The search here runs through 9 crystals of 5 elements, looking for a minimum direct gap of 3.863 eV within 0.100 eV. Each candidate is calculated in turn with WC, using GPAW. The table below lists the volume per atom of each candidate, taken from earlier calculations.

```
candidate     structure  volume per atom (Å³)
CaAlInTe2S2          C2                  29.9
ZnAlInTe2S2          C2                  26.7
BaSrHfTiO6        F-43m                  13.2
KPH2SeO3             Cm                  15.0
AlInHgTe2S2          C2                  28.5
Al2Ga2SbAs2P       Aem2                  23.7
KPTeH2O3             Cm                  16.5
CdCuAgSiSe4         I-4                  23.5
KPH2SO3              Cm                  14.4
```

Guided by earlier results for crystals of 5 elements, the search relies on the finding that those with a larger volume per atom mostly show a smaller minimum direct gap.

Starting with KPTeH2O3, the calculation gives 3.046 eV. To bring the value up, a crystal with a smaller volume per atom is chosen: KPH2SO3, at 14.4 Å³. It gives 4.663 eV. A linear estimate aims at a volume per atom of about 15.4 Å³, and KPH2SeO3, at 15.0 Å³, is the nearest candidate remaining. It gives 3.925 eV. This is the crystal the search was looking for, found after three runs.